# Matching a required maximum zone-centre phonon frequency without LO shift within crystals with the cubic perovskite structure

The target is a maximum zone-centre phonon frequency without LO shift of 511.47 cm⁻¹, with a tolerance of 20.00 cm⁻¹, among 10 crystals with the cubic perovskite structure. Each candidate is calculated separately with LDA in GPAW. Here is the volume per atom of each candidate, taken from earlier calculations:

| candidate | volume per atom (Å³) |
|---|---|
| HfSnO3 | 13.5 |
| YAlRh3 | 17.3 |
| BaTiO3 | 12.3 |
| RbCaCl3 | 28.4 |
| LaAlO3 | 10.5 |
| SrTiO3 | 11.5 |
| RbPbI3 | 45.9 |
| CaTlCl3 | 27.8 |
| BaMoO3 | 12.6 |
| CsPbF3 | 21.0 |

Among crystals with the cubic perovskite structure, a larger volume per atom has mostly gone with a lower maximum zone-centre phonon frequency without LO shift in earlier results, so the next candidate is chosen accordingly.

Starting with RbPbI3, the calculated maximum zone-centre phonon frequency without LO shift is 103.56 cm⁻¹. That is too low, so the next pick has a smaller volume per atom: CsPbF3, with 21.0 Å³. It gives 203.28 cm⁻¹. To bring the value up, the next candidate has a smaller volume per atom: LaAlO3 (10.5 Å³). The result is 701.68 cm⁻¹. From the last two results, the linear estimate is a volume per atom of about 14.5 Å³. Among those left, HfSnO3 is nearest with 13.5 Å³. It gives 616.02 cm⁻¹. Drawing a straight line through the last two results gives a volume per atom of roughly 17.2 Å³. The closest remaining match is YAlRh3 at 17.3 Å³, with a result of 536.67 cm⁻¹. The closest we got was 536.67 cm⁻¹ for YAlRh3. Based on the computed values and the rule the search followed, the volume per atom we are looking for should lie between 17.3 Å³ and 21.0 Å³. There is no untried candidate in that range, so the search stops here.